Which of 11 crystals that contain carbon has a band gap of 4.96 eV, within 0.20 eV? To answer this, we calculate the band gap with PBE0@PBE in GPAW 26.7.0, one candidate at a time. The crystal structures were relaxed beforehand with PBEsol, a different method from the one used for these values.

For each candidate we already know the mean atomic mass, as the following table shows.

| candidate | structure | mean atomic mass (u) |
|---|---|---|
| HfSiC2 | Cm | 58 |
| SnCO4 | Cc | 32 |
| Cs3RbPd2C4 | Cm | 75 |
| Li2CO3 | C2/c | 12 |
| CO2 | P4_32_12 | 15 |
| SnC3O8 | C2 | 24 |
| MgCO3 | R-3c | 17 |
| Si2CN4 | Aea2 | 18 |
| Al5C3N | P6_3/mmc | 21 |
| GeC3O8 | C2 | 20 |
| GeCO4 | Cc | 25 |

In earlier results for crystals that contain carbon, the mean atomic mass and the band gap have mostly moved in opposite directions, so that a higher mean atomic mass usually means a smaller band gap. We follow this pattern when choosing the next candidate.

We begin with GeCO4. Its band gap comes out as 7.10 eV. Too high. SnCO4, with a higher mean atomic mass of 32 u, comes next. It yields 4.83 eV. That is close enough to 4.96 eV, and the search ends with this crystal.